**A target Young's modulus in crystals of space group Imm2**

Take 12 crystals of space group Imm2. We're looking for a Young's modulus of 115.4 GPa, to within 10.0 GPa. We compute one candidate at a time, with PET-OMAD-S in UPET.

The table below shows the volume per atom for each candidate. We have these from earlier calculations.

```
candidate,volume per atom (Å³)
Ti5Mo2C3N4,9.646
Rb2TiBr2Cl4,28.636
Al3SbAs2,24.813
In5Sb2P3,28.687
B5P3N2,9.110
Ga3SbAs2,24.500
TaNbBi2,22.403
In3SbAs2,30.233
ScTa3Re2,17.680
YScInN3,12.691
W4Si7Ge,13.567
Al3GaInAs5,23.868
```

For crystals of space group Imm2, a larger volume per atom mostly goes with a lower Young's modulus. That is what earlier results show. So it guides our choice. For Rb2TiBr2Cl4, the Young's modulus is 17.9 GPa. That's our starting point. Too low. So next we want a smaller volume per atom. That's Ga3SbAs2, at 24.500 Å³. It gives 89.8 GPa. Linear estimate: a volume per atom of about 23.027 Å³. Closest remaining: TaNbBi2, at 22.403 Å³. Value: 115.6 GPa. That is close enough to 115.4 GPa. We are done after three runs.